### Searching among crystals of three elements for a given mean nearest-neighbour distance

We search 10 crystals of three elements for a mean nearest-neighbour distance of 2.00 Å, allowing a deviation of 0.03 Å. The calculations, one candidate at a time, use PBE+D3(BJ) in VASP. To guide the choice, the table below lists the mean atomic mass of each candidate, which is already known.

```
candidate  structure  mean atomic mass (u)
TaAsI           P3m1                127.59
Hf2TiS6         C2/m                 66.36
NbSbS4          P3m1                 57.15
ReMoTe4        P-6m2                132.09
NiSbTe4         P2/m                115.14
ZrTe2O8        P-3m1                 43.13
TaSbF8          C2/m                 45.47
LiHO             R3m                  7.98
NbPI           P-6m2                 83.59
Mg2AsI           R3m                 62.61
```

Among crystals of three elements, earlier results show that the mean nearest-neighbour distance is mostly larger when the mean atomic mass is higher, which gives us a sensible order in which to test the candidates.

The calculation for LiHO, our first candidate, yields 1.30 Å. Because the value is below the target, we look for a higher mean atomic mass and take Hf2TiS6 (66.36 u). Its result is 2.47 Å. From the last two results, a linear estimate gives a mean atomic mass of roughly 42.91 u. Among the candidates left, ZrTe2O8 is nearest with 43.13 u. The result is 1.85 Å. A straight line through the last two results puts the target at a mean atomic mass of about 48.75 u. Nearest remaining: TaSbF8 (45.47 u), which gives 1.99 Å. This crystal is therefore the one we were looking for, and the search ends here.